The transverse speed of sound of crystals of two elements and the search for a target value

Here 13 crystals of two elements are screened for a transverse speed of sound of 3.30 km/s, within 0.10 km/s. The transverse speed of sound of each candidate is computed separately with PET-OMat-S in UPET 0.3.1.

The candidates and their known mean atomic masses are listed below.

| candidate | mean atomic mass (u) |
|---|---|
| CaNi2 (cubic Laves) | 52.5 |
| Fe7Ru (P-6m2) | 61.5 |
| CdTe (zinc blende) | 120.0 |
| PtBi (CsCl type) | 202.0 |
| Cu4Pd (I4/m) | 72.1 |
| Si11Sn (Cm) | 35.6 |
| CaAg (CsCl type) | 74.0 |
| Re7W (Pmmm) | 185.9 |
| La3Ni2 (R-3) | 106.8 |
| Si5Pb3 (Pmm2) | 95.3 |
| Cr4N3 (I4/mmm) | 35.7 |
| Hf3N4 (Fd-3m) | 84.5 |
| Al3Rh (R-3m) | 46.0 |

Among crystals of two elements, a higher mean atomic mass mostly goes with a lower transverse speed of sound, as earlier results show. The search uses this to choose the next candidate.

The first candidate, CaAg, gives 1.71 km/s. A result that is too low calls for a lower mean atomic mass. The candidate Si11Sn has 35.6 u. It yields 4.45 km/s. A straight line through the last two results puts the target at a mean atomic mass of about 51.7 u. Of the crystals left, CaNi2 comes nearest (52.5 u) and gives 2.74 km/s. Line through the last two results: mean atomic mass ≈ 47.0 u. Nearest candidate left is Al3Rh at 46.0 u. It gives 3.33 km/s. The result meets the target of 3.30 km/s within the tolerance. This crystal is the one sought, and the search ends after four runs.